Search among crystals that contain oxygen for a given band gap

The 12 candidates are crystals that contain oxygen, and the aim is a band gap of 3.132 eV within 0.100 eV. Calculations use mTASK in VASP 6.6.1, one candidate per run. Structures were relaxed beforehand with HSE06, not with the method used here.

Listed below is the mean atomic mass of each candidate, known beforehand.

```
candidate  structure  mean atomic mass (u)
ZnSnO3           R3c                 46.42
KO          P4_2/mnm                 27.55
Y2O3            R-3c                 45.16
NaScO2          R-3m                 24.99
LiScO2          R-3m                 20.97
ZnSnO3           R-3                 46.42
ScAuO2          R-3m                 68.48
AlBiO3           R3c                 56.79
Zn2PbO4         Cmmm                 57.42
Zn2SiO4         Cmmm                 31.83
MgMnW2O8         P-1                 47.91
SrZrAl2O6        R32                 32.88
```

Earlier results for crystals that contain oxygen show that those with a higher mean atomic mass mostly have a smaller band gap. This was used to guide the choice. The search starts with Zn2PbO4, for which a band gap of 1.146 eV is obtained. Since the last value falls short of the target, a candidate with a lower mean atomic mass is chosen. Y2O3 (45.16 u) gives 6.863 eV. The last two results, joined by a straight line, point to a mean atomic mass of about 53.16 u. Nearest among those left is AlBiO3 (56.79 u), which gives 4.377 eV. No crystal was found after three runs. A mean atomic mass between 56.79 u and 57.42 u is indicated by the results and by the rule that guided the search. No untried candidate lies in this interval. The nearest value obtained was 4.377 eV, for AlBiO3.